Setting biaxial strain in the (001) plane to reach a chosen density in Ti8CN3 (C222)

At which biaxial strain in the (001) plane does the density of Ti8CN3 (C222) reach 4.54 g/cm³, within 0.01 g/cm³? This is determined here through PET-MAD-S 1.6 calculations in UPET 0.3.1. Results can be obtained at 0, +1.2, +2.4 and +3.6 %. Intermediate or additional settings are not available.

The run at 0 % returns 4.74 g/cm³. At this stage the result is too high. It is known that stretching a crystal usually lowers its density. The search therefore moves to +2.4 %, where the value is 4.61 g/cm³. A straight line through the last two runs reaches the target at about +3.7 %. The nearest available setting, +3.6 %, gives 4.54 g/cm³. With this result inside the tolerance, the search stops.